To find out which share of Zr replaced by Ti brought the band gap of Zr3HfO8 (I-42m) to 6.20 eV (within 0.20 eV), I did a series of calculations in VASP 6.6.1 with PBE0. I used structures that had been relaxed beforehand with r2SCAN. The set of settings open to calculation was 0, 33.3, 66.7 and 100 %, and nothing else.

Starting at 66.7 %, I got 5.55 eV. This was too low. With only one result I could not tell which way to move, so the second run was at 0 %, giving 6.57 eV. Drawing a straight line through the last two results put the target at roughly 24 %, so I ran the closest available setting, 33.3 %. It gave 5.76 eV. I stopped once it was clear that no setting would work. 0 % and 33.3 % are neighbours, and their results enclosed 6.20 eV, but neither came within the tolerance. A straight line through the two results crosses the target at about 15 %. The closest actual result was 6.57 eV, for 0 %.

Here are all the runs described above, in the order I ran them:

```
share replaced (%)  band gap (eV)
66.7                         5.55
0                            6.57
33.3                         5.76
```